At what strain along [100] under uniaxial stress does the density of Al3Ga3Sb2As3P (Cm) reach 4.57 g/cm³, to within 0.01 g/cm³? We answer this with calculations using HSE06 in VASP. We are restricted to the settings -3, -1.5, 0, +1.5 and +3 %, since runs are possible at these and at no others.

Starting at 0 %, the result is 4.50 g/cm³. As the current value is too low and stretching a crystal usually lowers its density, the search moves to −3 %. This gives 4.57 g/cm³. This is within the tolerance, so the search stops here.